## Strain along [001] under uniaxial stress needed for a given volume per atom in Pd2TeSe3 (P2_1)

Goal: find the strain along [001] under uniaxial stress at which the volume per atom of Pd2TeSe3 (P2_1) reaches 20.389 Å³, within 0.005 Å³. Calculations with PBEsol in VASP. The grid of settings is fixed at -1, -0.5, 0, +0.5 and +1 %, so every run has to use one of these.

The starting run, at +1 %, yields 20.473 Å³. As stretching a crystal usually gives it more volume, a value that is too high calls for a step toward +0.5 %. That run gives 20.444 Å³. Straight-line estimate: -0.45 %. Next run at -0.5 %, the nearest available, returns 20.390 Å³. Close enough to the target of 20.389 Å³. Search finished.